For AlGa2InO6 (R3), the minimum direct gap depends on the biaxial strain in the (0001) plane. This search finds the biaxial strain in the (0001) plane that gives a minimum direct gap of 2.619 eV, within 0.010 eV. The calculations are done with PBE+D3 in GPAW. The crystal structures were relaxed beforehand with PBE. Runs are possible only at the following settings: -0.5, 0, +0.5 and +1 %.

At +1 %, the first run gives 2.426 eV. With 0 %, the second run gives 2.568 eV. It is chosen because the first run, made at the end of the range, gave a value that is too low. Only one side of the range was left to search.

A straight line through the last two runs reaches the target at about -0.36 %. The nearest available setting is -0.5 %. The run at -0.5 % gives 2.625 eV. The target of 2.619 eV is reached within the tolerance. The search stops after three runs.